Using VASP 6.6.1 with PBE, the mean nearest-neighbour distance is calculated for one candidate at a time, to find which of 14 crystals of space group R32 has a value of 2.635 Å, within 0.040 Å.

Each candidate's mean atomic mass is known in advance and appears in the table below.

| candidate | mean atomic mass (u) |
|---|---|
| LaAl2FeO6 | 34.5 |
| SiO2 | 20.0 |
| YAlO3 | 32.8 |
| NaLiNb2O6 | 31.2 |
| AlGa3O6 | 33.2 |
| Nb3Al2W3 | 110.5 |
| LiMgOs2O6 | 50.8 |
| Al2SnPbO6 | 47.6 |
| LaYFe2O6 | 43.5 |
| Ba3Al3SiGe2 | 74.0 |
| Hf3Ga2W3 | 153.3 |
| Sc4S3O3 | 32.4 |
| LuInO3 | 67.6 |
| LiVC2O6 | 17.8 |

Previous results for crystals of space group R32 indicate that the mean nearest-neighbour distance is mostly larger where the mean atomic mass is higher. This relation guided the search. LaYFe2O6 is calculated first, with a result of 2.038 Å. The value is too low. The next choice is therefore Nb3Al2W3, which has a higher mean atomic mass of 110.5 u, and its result is 2.617 Å. Since this lies within the tolerance, this crystal is the one being searched for.